The task is to pick, from 11 crystals of three elements, a crystal whose elastic constant C12 is 16.0 GPa, give or take 4.0 GPa. Each candidate is calculated in turn with PET-MAD-S 1.6+D3(BJ), using UPET.

The following table gives one value per candidate: its volume per atom, as found in earlier calculations.

```
candidate,volume per atom (Å³)
Zn5Te3Se2 (R3m),25.673
Al4GaSb5 (R3m),28.958
Ga3In2N5 (I-4m2),12.831
Sc2GaN3 (P-3m1),10.510
KNaSe (P4/nmm),30.439
ZnGeN2 (R3m),11.389
AsTeI (P3m1),32.016
Ga5AsP4 (R3m),20.393
Hg4Te3Se (R3m),33.449
SrHfO3 (cubic perovskite),13.834
AlGa4As5 (I-4),22.469
```

Let us use what is already known about crystals of three elements. For these crystals, earlier results show that a larger volume per atom mostly comes with a lower elastic constant C12, and this helps us decide which candidate to try.

We start with Zn5Te3Se2, whose elastic constant C12 comes out as 35.4 GPa. To bring the value down, a crystal with a larger volume per atom is needed. KNaSe, with a volume per atom of 30.439 Å³, gives 14.6 GPa. That is within the tolerance, which means we have found the crystal we wanted.